# Screening crystals that contain silver by band gap

Which of these 10 crystals that contain silver has a band gap of 0.72 eV, within 0.05 eV? We find out by calculating one candidate after another with r2SCANh in VASP 6.6.1. The geometries come from an earlier relaxation with r2SCAN, not from the method used for the values. Known beforehand, the mean atomic mass of the candidates:

| candidate | mean atomic mass (u) |
|---|---|
| Ag3AsS4 (I-42m) | 65.85 |
| Ag2GeTe3 (Cmc2_1) | 111.86 |
| AgPO3 (R-3) | 37.37 |
| TlAgTe (Pnma) | 146.62 |
| RbKInAgCl6 (F-43m) | 56.00 |
| Ag2SiTe3 (Cmc2_1) | 104.44 |
| VAgO3 (R-3) | 41.36 |
| AgNbO3 (R-3) | 49.75 |
| AgSbO3 (R-3) | 55.53 |
| ScAgSe2 (I-42d) | 77.69 |

Earlier results on crystals that contain silver link the two properties. Where the mean atomic mass is higher, the band gap is mostly smaller, and this guides which candidate to try.

Starting with AgPO3, we get a band gap of 2.51 eV. Too high. So next a crystal with a higher mean atomic mass: Ag2GeTe3, whose mean atomic mass is 111.86 u. It gives 0.71 eV. That matches the target of 0.72 eV, so this crystal is the one, found after two runs.